The question was which of 13 films with (110) faces reaches an ionisation energy of 5.619 eV within 0.200 eV, and we answered it by calculating one candidate at a time with PBEsol in the unnamed code.

For each candidate the band gap is already known from earlier calculations:

| candidate | crystal structure | film | band gap (eV) |
|---|---|---|---|
| HfSiO4(110) | I4_1/amd | 9.3 Å | 4.480 |
| Ca3CdO4(110) | P4/mmm | 7.1 Å | 1.905 |
| ScN(110) | zinc blende | 5.1 Å | 1.174 |
| Ba3ZnN2O(110) | P4/mmm | 11.5 Å | 0.357 |
| MgO(110) | rock salt | 16.4 Å | 2.191 |
| InAs(110) | zinc blende | 12.9 Å | 0.555 |
| PbSe(110) | rock salt | 8.7 Å | 1.025 |
| HfO2(110) | Pca2_1 | 10.9 Å | 3.881 |
| BSbO4(110) | I4_1/amd | 6.7 Å | 1.468 |
| Cs2PtBr6(110) | Fm-3m | 11.3 Å | 1.329 |
| MgZnO2(110) | P4/mmm | 8.5 Å | 1.278 |
| BeSnAs2(110) | I-42d | 7.9 Å | 0.408 |
| Mg2C(110) | antifluorite | 7.7 Å | 0.277 |

Earlier results for films with (110) faces show that those with a larger band gap mostly have a higher ionisation energy, which guides the choice among these candidates.

The first candidate is HfSiO4(110), whose ionisation energy comes out as 7.908 eV. This is too high, so we turned to a crystal with a smaller band gap: MgO(110), whose band gap is 2.191 eV, gives 4.676 eV. Too low, so a larger band gap was needed next. HfO2(110), with a band gap of 3.881 eV, yields 5.695 eV. The target, 5.619 eV, is thus matched within the tolerance, and the search ends with this crystal after three runs.